For ReMo (Cmm2), we vary the pressure and calculate the volume per atom with PET-OMAD-S in UPET until it meets 14.707 Å³, within 0.020 Å³. The search is limited to the settings 0, 3, 6 and 9 GPa.

A first run at 9 GPa returns 14.576 Å³.

The value so far is too low. Since pressure lowers the volume per atom, the search moves to 6 GPa, which gives 14.706 Å³. The result matches the target of 14.707 Å³ within the tolerance, and the search stops after two runs.